Which of these 8 crystals with the zinc-blende structure comes to an estimated Vickers hardness of 7.6 GPa within 0.4 GPa? Candidates are taken one at a time, with optB88-vdW calculations in CP2K. The table below gives the bulk modulus of every candidate, taken from earlier calculations.

\begin{tabular}{lr}
\hline
candidate & bulk modulus (GPa) \\
\hline
SiSn & 52.14 \\
SiC & 211.54 \\
GaP & 76.05 \\
SiGe & 70.96 \\
AlP & 82.35 \\
GaN & 169.65 \\
AlAs & 67.08 \\
GaAs & 58.68 \\
\hline
\end{tabular}

Earlier results for crystals with the zinc-blende structure show that those with a higher bulk modulus mostly have a higher estimated Vickers hardness, which guides the choice here.

The calculation for SiSn, the first candidate, gives 5.7 GPa.

Too low. Moving to a higher bulk modulus, we try AlAs (67.08 GPa), which gives 6.3 GPa.

The last two results, joined by a straight line, point to a bulk modulus of about 99.45 GPa. Running AlP (82.35 GPa), the nearest remaining, gives 7.6 GPa.

That matches the target of 7.6 GPa. Search closed after three runs.